A chosen band gap sought among crystals of three elements

A crystal with a band gap of 4.3 eV, within 0.2 eV, was sought among 11 crystals of three elements. The band gap was calculated for one candidate after another with PBE in SIESTA. All structures used here had first been relaxed with PBEsol. Known values of the mean atomic mass for all candidates are listed below.

```
candidate  structure  mean atomic mass (u)
ZrHfS4            Pc                    66
ZrSi2N4       P2_1/m                    29
Mn2TeSe         R-3m                    79
Hf3Si3N8          R3                    52
Si2Ge3Sn        Imm2                    65
Ti2GaRh         Pmmm                    67
FeNi2Pt         P2/m                    92
ZrHfO4         P-4m2                    56
Si3Pb3N8         P-6                    58
SiGe3O8          R-3                    31
Sc3AlO6           R3                    26
```

Among crystals of three elements, earlier results indicate that the band gap is mostly smaller where the mean atomic mass is higher. This served as a guide in the search.

The search was started with SiGe3O8, which gave 1.6 eV. Too low, so the search moved to a lower mean atomic mass, choosing Sc3AlO6 at 26 u. It gave 4.4 eV. With this value the target of 4.3 eV is reached within the tolerance, and this crystal was taken as the answer after two runs.